To locate the pressure giving a lattice parameter a of 4.4498 Å (within 0.0040 Å) for Pd8SiPb3 (P-6m2), a series of r2SCAN calculations was run in VASP. The grid of settings comprised 0, 4, 8 and 12 GPa only.

A first calculation was made at 0 GPa and gave 4.5263 Å. Because pressure usually shortens the lattice parameters, and the result up to that point was too high, 4 GPa was chosen next. It gave 4.4974 Å.

From the last two points, a linear estimate put the target at roughly 10.6 GPa. The closest setting, 12 GPa, was used next and gave 4.4482 Å. The value was within the tolerance, and the search was complete after three runs.

In the order of execution, the runs described in this section were as follows.

| pressure (GPa) | a (Å) |
|---|---|
| 0 | 4.5263 |
| 4 | 4.4974 |
| 12 | 4.4482 |